# Targeting a prescribed band gap of TiSnPb2O6 (P4mm) via the strain along [100] under uniaxial stress

For TiSnPb2O6 (P4mm), the strain along [100] under uniaxial stress required for a band gap of 2.13 eV within 0.01 eV is located by successive PBEsol runs in Quantum ESPRESSO. Calculations are available only at the following settings: -3, -2, -1 and 0 %.

The search starts at 0 %, giving 2.22 eV. An extreme setting was tried first. Its result was too high, which leaves only the settings on one side of it. Of these, −1 % is run next and gives 2.21 eV. The change was in the right direction but insufficient. Continuing to −2 % gives 2.18 eV. Taking the last two results as linear gives about −3.7 % for the target. The nearest available setting is −3 %, with 2.13 eV. As this is within tolerance of the target value, no further runs are needed.